Suppose we need the band gap of ScGa2InO6 (P-3m1) to be 4.25 eV, within 0.01 eV. Calculations with mBJ in VASP tell us which biaxial strain in the (10-10) plane achieves this. The crystal structures had been relaxed beforehand with PBEsol. Calculations are available only at the following settings: -3, -2, -1 and 0 %.

At 0 %, the first run gives 4.18 eV. The opening run was placed at the edge of the range of settings. Its result fell short of the target, which leaves only the settings on one side to explore. Moving to −1 % gives 4.24 eV. This is within the tolerance, so the search ends here after two runs.